Task: find the biaxial strain in the (001) plane at which the volume per atom of Mg3ZnO4 (I4/mmm) reaches 9.86 Å³, within 0.02 Å³. Calculations use PBEsol in SIESTA. Runs are possible at 0, +1.2, +2.4 and +3.6 % only.

Run 1 at 0 % gives 9.56 Å³. Current result: too low. From physics, stretching a crystal usually gives it more volume. So the search moves to +2.4 %. Result: 9.87 Å³. That meets the target of 9.86 Å³ within the tolerance. No further runs are needed. By interpolation, the setting for exactly 9.86 Å³ is about +2.32 %.